## The biaxial strain in the (0001) plane at which W2Mo2Se5S3 (P3m1) reaches a target band gap

For W2Mo2Se5S3 (P3m1), we search for the biaxial strain in the (0001) plane that gives a band gap of 0.553 eV within 0.005 eV. The calculations use PBEsol in VASP. We use crystal structures that were relaxed beforehand with PBE+D3(BJ). The available settings are -1.5, -0.75, 0, +0.75 and +1.5 %, and no others.

The search begins at 0 %, where the result is 0.616 eV. Since the result is too high and one run does not fix the direction, a second run follows at +0.75 %. It gives 0.601 eV. The direction is right, but the step is too short. At +1.5 %, further along, the result is 0.556 eV. The value falls within the tolerance, and the search concludes here.